Which biaxial strain in the (010) plane gives Ti4Pb2O9F2 (C2/m) a density of 6.159 g/cm³, within 0.020 g/cm³? Runs with PBEsol in GPAW settle the question. Calculations are available only at the following settings: -2, -1, 0, +1 and +2 %.

The run at 0 % comes first and gives 6.237 g/cm³. Because stretching a crystal usually lowers its density and the value so far is too high, +1 % is the setting to try next. It gives 6.157 g/cm³. With this value inside the tolerance, the search is complete after two runs. Between the runs, an interpolated value of exactly 6.159 g/cm³ lies at about +0.98 %.